### Selecting from crystals of three elements a crystal with a required minimum direct gap

Which of 11 crystals of three elements has a minimum direct gap of 5.311 eV, within 0.100 eV? To find out, the minimum direct gap was calculated for one candidate after another with HSE06 in the unnamed plane-wave code.

Below is a table of the candidates with their mean atomic mass, which is already known.

| candidate | structure | mean atomic mass (u) |
|---|---|---|
| Ru4Si3Ge | R3 | 70 |
| HfCdN2 | I4_1/amd | 80 |
| CdCN2 | R-3m | 38 |
| TiSnO4 | I4_1md | 38 |
| CdSnO3 | R-3 | 56 |
| Ba4SrO5 | I4/m | 72 |
| MgCN2 | P6_3/mmc | 16 |
| Mg3ZnTe4 | P-43m | 81 |
| CaWS4 | I4_1/a | 59 |
| MgZrN2 | P3m1 | 36 |
| SrZrO3 | Imma | 45 |

For crystals of three elements, earlier results suggest that a higher mean atomic mass usually goes with a smaller minimum direct gap. This trend helped to decide which candidate to try next.

First, Mg3ZnTe4 was calculated, and the result is 2.754 eV.

The result falls short of the target, so SrZrO3 was chosen for its lower mean atomic mass (45 u). It gives 5.308 eV.

As this falls within the tolerance, this crystal is the one sought, and no further crystals were examined.